This problem asks for the biaxial strain in the (001) plane that brings the volume per atom of YTaO4 (I-4m2) to 14.75 Å³, within 0.01 Å³. Each run is an r2SCAN calculation in VASP. The settings for which runs can be made are limited to 0, +0.8, +1.6 and +2.4 %. Values between or beyond these cannot be calculated.

Starting at +2.4 %, the calculation gives 15.04 Å³.

The result so far is too high, and since stretching a crystal usually gives it more volume, the setting +0.8 % is the appropriate next step. It gives 14.84 Å³.

Taking the last two runs and assuming a straight line, the target is expected near +0.08 %. The nearest possible setting is 0 %, and it gives 14.75 Å³.

This is within the tolerance, and the search ends here.